Which of 9 crystals of space group Fm-3m has a volume per atom of 29.2 Å³, within 1.0 Å³? We compute the volume per atom one candidate at a time with PET-OMAD-S in UPET.

Listed below is the mean atomic mass of each candidate, already known:

| candidate | mean atomic mass (u) |
|---|---|
| BaSrZr2O6 | 50 |
| Sr2GaSbO6 | 46 |
| LaAg3 | 116 |
| K3Na | 35 |
| K2WCl6 | 53 |
| Sr2RuH6 | 31 |
| K2CuBiI6 | 111 |
| AsF3 | 33 |
| Rb2WCl6 | 63 |

Earlier results show that, for crystals of space group Fm-3m, the volume per atom is mostly larger when the mean atomic mass is higher. This guides which candidate comes next.

1. For Sr2GaSbO6, the first candidate, the result is 12.2 Å³.
2. Below the target, hence Rb2WCl6 next, whose mean atomic mass of 63 u is higher. Result: 26.5 Å³.
3. Since the value is too low, we pick K2CuBiI6 with its higher mean atomic mass (111 u) and obtain 39.1 Å³.

After three runs, the search stops without a find. Going by the results and the search rule, the mean atomic mass should be between 63 u and 111 u, and none of the remaining candidates has a value in that range. The closest was Rb2WCl6, with 26.5 Å³.